For 14 crystals that contain magnesium, the band gap is not yet known. The crystal that reaches 4.856 eV, within 0.200 eV, is located by calculating the candidates successively with LAK in VASP 6.6.1. These calculations start from structures that had been relaxed with PBE.

The mean atomic mass is already known for each candidate and is listed below:

```
candidate    structure  mean atomic mass (u)
CaMg4Ta          P-6m2                  53.0
MgSnN2            Ima2                  42.8
Mg2Ge2AsP3          C2                  45.2
MgCdTe2            R3m                  98.0
Mg2CdPI2Cl      P4/mmm                  68.7
Mg4SiGeO8         P3m1                  23.3
MgZnO2          Pmn2_1                  30.4
MgSiN2          Pna2_1                  20.1
Mg3ZnO4            R3m                  25.3
Mg3ZnO4           R-3m                  25.3
MgO              Pm-3n                  20.2
MgMn6Al3As3      P-6m2                  50.7
MgAu         NiAs type                 110.6
Mg2CdPCl3       P4/mmm                  42.6
```

Within crystals that contain magnesium, earlier calculations show that a smaller band gap mostly accompanies a higher mean atomic mass. Candidates are chosen with this in mind.

The first candidate is MgSnN2, for which the band gap comes out as 0.351 eV. The value lies below the target. The search therefore turns to MgO, whose mean atomic mass of 20.2 u is lower, and obtains 3.217 eV. Being too low, this result points to a crystal with a lower mean atomic mass. The choice falls on MgSiN2 (20.1 u), which yields 4.990 eV. This value agrees with the target of 4.856 eV within the tolerance, so this crystal is the one sought.